Search over 11 crystals of three elements. Target minimum direct gap: 5.783 eV within 0.200 eV. Each candidate is a separate vdW-DF-cx calculation in SIESTA 5.4.2.

The table lists the mean atomic mass of all candidates, known beforehand.

| candidate | structure | mean atomic mass (u) |
|---|---|---|
| HfSiO4 | I4_1/amd | 45.1 |
| AlGa2Sb3 | I-4m2 | 88.6 |
| CuAgBr2 | P-4m2 | 82.8 |
| InB3N4 | P-43m | 25.4 |
| HfSiC2 | R3m | 57.6 |
| Ba3SiSe | P3m1 | 103.8 |
| KMgF3 | cubic perovskite | 24.1 |
| CrCoO3 | R3c | 31.8 |
| HfSiC2 | P6_3mc | 57.6 |
| WMoSe4 | P-6m2 | 99.3 |
| MgZnSe2 | R-3m | 61.9 |

The search relies on earlier results for crystals of three elements. In these, the minimum direct gap is mostly smaller where the mean atomic mass is higher.

1. The search starts with Ba3SiSe, which gives 0.500 eV.
2. That is too low. Next comes a crystal with a lower mean atomic mass: HfSiO4, at 45.1 u. It gives 5.655 eV.

This is the crystal that was looked for. The search ends here.